The task is to identify which of 9 crystals that contain phosphorus has a density of states near the Fermi level of 0.32 states/eV per atom within 0.02 states/eV per atom. Candidates are calculated one after another with rVV10, using the unnamed plane-wave code. For each candidate, the mean nearest-neighbour distance has been obtained in earlier calculations. These values are collected in the table below.

| candidate | structure | mean nearest-neighbour distance (Å) |
|---|---|---|
| ScBP2 | P-3m1 | 2.27 |
| InB2P3 | Fmm2 | 1.97 |
| CoPS3 | C2/m | 2.15 |
| Fe2P2Se3S3 | Cm | 2.21 |
| MoPBr | P-6m2 | 2.58 |
| WMoP2Cl2 | P-6m2 | 2.53 |
| AlBPN | P3m1 | 1.92 |
| MnFePBr | Pmm2 | 2.34 |
| MnPSe3 | C2/m | 2.34 |

For crystals that contain phosphorus, a larger mean nearest-neighbour distance has been found in earlier results to go mostly with a higher density of states near the Fermi level, and the selection was guided accordingly. The calculation for WMoP2Cl2, chosen as the first candidate, gives 0.81 states/eV per atom. Since the value is too high, the search moves to a smaller mean nearest-neighbour distance. For Fe2P2Se3S3, with 2.21 Å, 0.64 states/eV per atom is obtained. With the result above the target, InB2P3 is selected next for its smaller mean nearest-neighbour distance of 1.97 Å. This yields 0.07 states/eV per atom. A straight line through the last two results places the target at a mean nearest-neighbour distance of about 2.08 Å. Of the remaining candidates, CoPS3 (2.15 Å) comes closest and gives 0.32 states/eV per atom. As this value lies within the tolerance of the target, the search among the crystals was concluded with this candidate.